**Target transverse strain for Sn2SeS3 (Imm2): a search over the strain along [100] under uniaxial stress**

At which strain along [100] under uniaxial stress does the transverse strain of Sn2SeS3 (Imm2) come to −0.389 %, within 0.050 %? I answered this with calculations using r2SCAN in VASP. Only -2.4, -1.2, +1.2 and +2.4 % can be used as settings.

I started at +1.2 %, which gives −0.267 %.

I found the value to be too high. As a crystal that is stretched in one direction usually shrinks across it, the next setting to try was +2.4 %, and it gave −0.538 %.

I could not find a setting within the tolerance. The target of −0.389 % falls between the results for the adjacent settings +1.2 % and +2.4 %. The nearest result is that of +1.2 %, −0.267 %. Linear interpolation between the two gives an estimate of about +1.7 % for the target.